The aim is to find, among 15 crystals that contain silicon, a crystal whose effective electron mass is 0.36 mₑ to within 0.01 mₑ. Candidates were calculated one after another using GLLB-SC in GPAW 26.7.0. All calculations start from structures relaxed with PBE. The band gap of each candidate is known from earlier calculations and is listed in the table below.

\begin{tabular}{lrr}
\hline
candidate & structure & band gap (eV) \\
\hline
SiO2 & rutile & 8.23 \\
SiGeN2O & P2\_1 & 5.86 \\
SiGeSnN4 & Pm & 2.88 \\
HfSiGeSn3N8 & Pm & 2.26 \\
SiGe3O8 & C2 & 6.57 \\
SiO2 & C2 & 10.17 \\
Si3SnO8 & Cmmm & 5.65 \\
SiC & zinc blende & 2.54 \\
Si3Ge3N8 & Imm2 & 3.81 \\
Ti5SiN8 & I-4 & 2.40 \\
SiO2 & P3\_221 & 9.67 \\
Si3Ge3N8 & R3 & 4.52 \\
SiGeSn2C4 & P3m1 & 2.21 \\
SiGe & zinc blende & 1.03 \\
MgZnSi2N4 & P2\_1 & 5.54 \\
\hline
\end{tabular}

Among crystals that contain silicon, a larger band gap has in earlier results mostly gone together with a larger effective electron mass, and the search makes use of this.

The value obtained for Si3Ge3N8 (R3), the starting candidate, is 0.33 mₑ. The next candidate is MgZnSi2N4, selected for its larger band gap of 5.54 eV, since the previous value was too low. Its result is 0.36 mₑ. This crystal meets the target within the tolerance and is the one sought.